For WSbI (P-6m2), the mean nearest-neighbour distance should reach 2.7816 Å, give or take 0.0010 Å. The setting varied is the pressure, and each run uses rev-vdW-DF2 in Quantum ESPRESSO. Runs are available only at the following settings: 0, 1.5, 3 and 4.5 GPa.

The search starts at 0 GPa, which gives 2.8084 Å. The value so far is too high. Since pressure usually brings the atoms closer together, the next setting to try is 3 GPa, and it gives 2.7900 Å. Drawing a straight line through the last two results puts the target near 4.4 GPa. The closest setting on offer is 4.5 GPa, and it gives 2.7819 Å. The result lies within the tolerance, and the search is finished.